Using Quantum ESPRESSO with rVV10, band gap is calculated candidate by candidate to find which of 16 crystals of three elements reaches 0.80 eV within 0.04 eV. Prior to these calculations, the geometries were relaxed using PBE+D3(BJ). For every candidate, mean atomic mass is known in advance:

\begin{tabular}{lr}
\hline
candidate & mean atomic mass (u) \\
\hline
Cd2AsI (R3m) & 106.7 \\
BiSbSe3 (R3m) & 113.5 \\
Cd2AsBr (R3m) & 94.9 \\
MoPI (P-6m2) & 84.6 \\
Mo2SeS3 (P2\_1/m) & 61.2 \\
WTeS (R3m) & 114.5 \\
Cd2AsCl (R3m) & 83.8 \\
NbTeSe (P6\_3mc) & 99.8 \\
HfPtS4 (P2/m) & 83.6 \\
HfSeS (P3m1) & 96.5 \\
GaInS2 (R3m) & 62.2 \\
ZnIn2S4 (R3m) & 60.5 \\
WMoS4 (Pmma) & 68.0 \\
HfSnS4 (P3m1) & 70.9 \\
Mo2Se3S (P3m1) & 76.8 \\
LuScCl6 (R3) & 54.1 \\
\hline
\end{tabular}

Earlier results for crystals of three elements indicate that those with a higher mean atomic mass mostly have a smaller band gap, which is used to guide the search.

1. The calculation for MoPI comes first and returns 0.00 eV.
2. Since the value is too low, WMoS4 is tried next, having a lower mean atomic mass of 68.0 u. It yields 0.71 eV.
3. Following a straight line through the last two results points to a mean atomic mass of roughly 65.9 u. The nearest candidate, GaInS2 with 62.2 u, gives 0.80 eV.

With this, the crystal sought is found after three runs.